I searched for the biaxial strain in the (0001) plane at which the calculated volume per atom of SiC (P3m1) equals 10.50 Å³ within 0.02 Å³. All runs used EDIP in LAMMPS 22 Jul 2025. Only a fixed set of settings could be run, namely -1.5, -0.75, 0, +0.75 and +1.5 %.

The first run, at 0 %, gave 10.38 Å³.

The last result was too low, and because stretching a crystal usually gives it more volume, the following run used +0.75 %. It returned 10.49 Å³. Since this value lies within the tolerance, no further runs were needed, and the search took two runs in total.